I tried to determine the biaxial strain in its plane at which PtO2 (single layer) reaches a band gap of 1.59 eV, allowing a deviation of 0.01 eV. All runs were done with LDA in FLEUR MaX-R8.1. Before these calculations, I had relaxed the crystal structures with PBEsol. My calculations are limited to the settings -1.6, -0.8, 0, +0.8 and +1.6 %.

I started at 0 % and got 1.67 eV. With the value too high and only one point so far, I needed a second run to see the trend. At -1.6 % I got 1.81 eV. Using the last two runs for a linear estimate, I expected the target at roughly +0.91 %. At +0.8 %, the closest setting I had, the result was 1.59 eV. The result is within the tolerance, which ended the search after three runs.